Which pressure gives TiTaSiC (R3m) a lattice parameter a of 3.074 Å, within 0.002 Å? This is determined with SevenNet-l3i5 in SevenNet. The available settings are limited to 0, 1.5, 3, 4.5 and 6 GPa.

Starting at 3 GPa gives 3.063 Å. So far the result is too low, and because pressure usually shortens the lattice parameters, the search moves to 0 GPa: 3.084 Å. A linear estimate through the last two results gives about 1.4 GPa. Nearest available is 1.5 GPa: 3.073 Å. The result is within the tolerance, and the search stops.